An ionisation energy of 5.0 eV, to within 0.1 eV, is sought among 12 films with (11-20) faces. One candidate at a time is calculated with HSE06@PBE in GPAW 26.7.0. All crystal structures had first been relaxed with LDA before the values were calculated. For each candidate, the band gap from earlier calculations is given in the table below.

| candidate | crystal structure | film | band gap (eV) |
|---|---|---|---|
| Al2Ga2In2As5N(11-20) | – | 8 Å, N at the surface | 1.55 |
| MgZnO2(11-20) | R-3m | 5.9 Å | 2.84 |
| Zr2SN2(11-20) | P6_3/mmc | 7.1 Å | 2.69 |
| MgCdS2(11-20) | P3m1 | 6.0 Å | 3.65 |
| NaYAsBr(11-20) | R3m | 8.2 Å | 2.36 |
| Pb3TeSeS(11-20) | P3m1 | 8.6 Å | 1.54 |
| MgCdTe2(11-20) | P3m1 | 6.8 Å | 2.99 |
| Ga3AsP2(11-20) | P3m1 | 7.7 Å | 1.71 |
| AlGaO3(11-20) | R3c | 9.7 Å | 4.12 |
| LiBSe2(11-20) | P3m1 | 7.0 Å | 2.30 |
| BN(11-20) | wurtzite | 3.8 Å | 3.54 |
| NaNbO3(11-20) | R3c | 10.8 Å | 4.55 |

Among films with (11-20) faces, those with a larger band gap have mostly been found to have a higher ionisation energy as well. The choice is guided accordingly. The search is begun with Zr2SN2(11-20), for which 6.2 eV is obtained. As the value lies above the target, Ga3AsP2(11-20) is selected, having a smaller band gap of 1.71 eV. It gives 5.6 eV. Since the result is too high, a smaller band gap is required. The candidate Pb3TeSeS(11-20) (1.54 eV) gives 5.0 eV. This is the crystal that was sought, and the search ends after three runs.